# Matching a wanted minimum direct gap within crystals of space group Pnma

Candidates come from a set of 10 crystals of space group Pnma, and PBE calculations in VASP 6.6.1 give the minimum direct gap of each in turn until one reaches 2.370 eV, within 0.070 eV. From earlier calculations, the mean nearest-neighbour distance of every candidate is already known:

```
candidate,mean nearest-neighbour distance (Å)
SrSnSe3,2.807
HfSO5,1.603
Sc2PbSe4,2.760
CdAl2O4,1.847
CuAgS,2.330
KNaTe,3.292
Sc2PbS4,2.644
In2SiO5,1.806
HfPbS3,2.574
Sc2PbTe4,2.958
```

The search draws on earlier results for crystals of space group Pnma, which show that a larger mean nearest-neighbour distance mostly comes with a smaller minimum direct gap.

A calculation on Sc2PbS4 opens the search and returns 1.758 eV.

The result lies below the target. We move to a smaller mean nearest-neighbour distance and take CuAgS (2.330 Å), which yields 0.569 eV.

With CuAgS, the result moves the wrong way despite the rule of thumb. Other factors besides the mean nearest-neighbour distance matter, and the search goes on. To bring the result up toward the target, we choose a smaller mean nearest-neighbour distance: HfSO5 with 1.603 Å, giving 4.190 eV.

A linear estimate from the last two results points to a mean nearest-neighbour distance near 1.968 Å. The closest remaining candidate is CdAl2O4, at 1.847 Å, and it yields 2.409 eV.

That identifies the crystal in question, which ends the search after four runs.